Target: a density of 8.68 g/cm³ for GaNi (CsCl type), within 0.01 g/cm³. Calculations with SevenNet-0 in SevenNet 0.13.0 search over biaxial strain in the (110) plane. The search is limited to runs at -3, -2, -1 and 0 %.

At 0 %, the result is 8.62 g/cm³.

So far the result is too low, and stretching a crystal usually lowers its density. The search therefore moves to -2 %: 8.74 g/cm³.

A linear estimate from the last two runs puts the target near -1.0 %. The closest setting, -1 %, yields 8.68 g/cm³.

That is close enough to 8.68 g/cm³, within tolerance, so no further run is made.